The goal is a density of 11.5 g/cm³ for Cu2AgPd3Sn2 (Pm), within 0.1 g/cm³, by adjusting the share of Pd replaced by Au. The runs below were done with PBE in GPAW. Of all the settings one might want, only 0, 33.3, 66.7 and 100 % can actually be computed.

The first calculation is at 0 % and yields 10.0 g/cm³. The first run used a setting at one end of the range, and its value came out too low. That leaves only the settings on one side, so the next run uses 33.3 %. It gives 10.8 g/cm³.

A straight line through the last two runs reaches the target at about 62 %. The nearest available setting is 66.7 %, which gives 11.5 g/cm³. That counts as a match for the target, and the search is finished after three runs.

To keep track, this table collects each run mentioned above in chronological order.

| share replaced (%) | density (g/cm³) |
|---|---|
| 0 | 10.0 |
| 33.3 | 10.8 |
| 66.7 | 11.5 |